Search over share of Cl replaced by Br for a chosen density in CsGeCl3 (R3m)

Search over the share of Cl replaced by Br for CsGeCl3 (R3m), target density 3.5 g/cm³, tolerance 0.1 g/cm³. Method r2SCAN, program VASP 6.6.1. The calculations can be done at 0, 33.3, 66.7 and 100 % and at no other settings.

Initial setting 66.7 %. Result: 3.8 g/cm³.

Too high. One run does not show which way to go, so a second run at 0 %: 3.2 g/cm³.

From a linear estimate through the last two points, the target lies at about 33 %. The nearest setting available is 33.3 %, which gives 3.5 g/cm³.

That meets the target: at 33.3 %, 3.5 g/cm³, after three runs.